Biaxial strain in the (11-20) plane as a control on the mean nearest-neighbour distance of SiC (P6_3mc)

We ask at which biaxial strain in the (11-20) plane the mean nearest-neighbour distance of SiC (P6_3mc) reaches 1.883 Å, within 0.001 Å, and answer with PET-OMAD-S+D3(BJ) calculations in UPET. We restrict the search to 0, +0.8, +1.6 and +2.4 %, since these are the only settings at which a run is possible.

We start with 0 % and obtain 1.875 Å. The last value is too low, and stretching a crystal usually moves its atoms apart. So we step to +1.6 %, where the calculation returns 1.885 Å. We now know the target falls between 0 % and +1.6 %. At +0.8 % we obtain 1.880 Å. The search ends without a match. Between the neighbouring settings +0.8 % and +1.6 % the result crosses 1.883 Å, yet both miss the tolerance. +1.6 % gives the nearest value, 1.885 Å, and the crossing lies at about +1.28 % by linear interpolation.